Calculations with PBE in Quantum ESPRESSO are used to find which of 16 films that contain lutetium has an ionisation energy of 3.969 eV. Candidates are taken one by one, and a deviation of up to 0.200 eV is accepted. For each candidate, the band gap is already known from previous calculations. The table lists these values.

| candidate | crystal structure | film | band gap (eV) |
|---|---|---|---|
| LuTaO4(010) | Pc | 15.3 Å | 3.92 |
| LuF3(11-20) | P-3m1 | 5.8 Å | 6.64 |
| LuScO3(001) | C2/m | 17.6 Å | 3.82 |
| LaLuO3(010) | P2_1/m | 7.5 Å | 2.95 |
| Lu2Sc4Al3N9(10-10) | – | 8 Å, Lu at the surface | 0.50 |
| LuScBiSb(11-20) | R3m | 4.3 Å | 0.51 |
| Lu2Sc3N5(010) | Immm | 4.6 Å | 0.60 |
| Lu2O3(0001) | P-3m1 | 11.5 Å | 3.91 |
| Lu2YSc3In3N9(010) | – | 7 Å, Lu at the surface | 1.19 |
| Lu2Si2O7(110) | C2/m | 15.9 Å | 4.25 |
| LaLu2ScO6(11-20) | – | 8 Å, Sc at the surface | 2.68 |
| LuAlO3(11-20) | R3c | 7.9 Å | 3.65 |
| Lu2Sc2SeO5(001) | – | 12 Å, Se at the surface | 0.53 |
| LaLu2AlO6(11-20) | – | 8 Å, Al at the surface | 3.78 |
| LaLu2YO6(11-20) | – | 8 Å, Y at the surface | 2.64 |
| LuTiClO3(100) | C2/m | 9.5 Å | 2.59 |

In films that contain lutetium, as earlier results show, the ionisation energy mostly rises with the band gap: a larger band gap goes with a higher ionisation energy. This guides the search.

Lu2Sc3N5(010) is calculated first. The result is 3.176 eV. Too low. The search moves to a larger band gap and takes Lu2YSc3In3N9(010) (1.19 eV). Its result is 4.051 eV. This is the crystal the search was aiming for.